### Setting the mean nearest-neighbour distance of InSe (single layer) by biaxial strain in its plane

This memo tracks a search on InSe (single layer). The biaxial strain in its plane is varied until the mean nearest-neighbour distance is 2.646 Å within 0.001 Å. All runs use LDA in VASP. The calculations cover 0, +1, +2 and +3 %. No other settings are available.

At 0 %, the first calculation gives 2.626 Å. It is known that stretching a crystal usually moves its atoms apart. The value is too low, so +2 % is the next setting. It gives 2.641 Å. By a straight line through the last two results, the target lies at about +2.7 %. Closest setting: +3 %. It gives 2.648 Å. No available setting hits the target. 2.646 Å lies between the results of the adjacent settings +2 % and +3 %, and both are outside the tolerance. The nearer one is +3 %, at 2.648 Å. A linear estimate places the target at about +2.7 %.